### Screening crystals that contain phosphorus for a chosen volume per atom

Let us find, among 11 crystals that contain phosphorus, one whose volume per atom is 16.5 Å³ within 0.4 Å³. We calculate the candidates one by one with SevenNet-l3i5 in SevenNet 0.13.0.

To guide the choice, we use the mean atomic mass, which is known for all candidates:

| candidate | structure | mean atomic mass (u) |
|---|---|---|
| AlGa2In2As3P2 | Cm | 68 |
| AlIn5As4P2 | Pmm2 | 80 |
| Ga2InP3 | Cmc2_1 | 58 |
| Sb4PClO4 | C2/m | 62 |
| Al2In2As3P | Pmm2 | 67 |
| Hf3P2S3 | P-62m | 87 |
| GaIn2Bi2P | I-4m2 | 125 |
| AlGaIn4As5P | Cm | 80 |
| Na4PNF2 | P3m1 | 22 |
| GaInAsP | I2_12_12_1 | 73 |
| GaP | WC type | 50 |

Earlier results for crystals that contain phosphorus show that those with a higher mean atomic mass mostly have a larger volume per atom. We use this to guide the choice.

Starting with Ga2InP3, we get 22.7 Å³.

Since the result exceeds the target, the next candidate has a lower mean atomic mass. This is Na4PNF2 (22 u), which gives 16.4 Å³.

This crystal meets the target, and we have found it after two runs.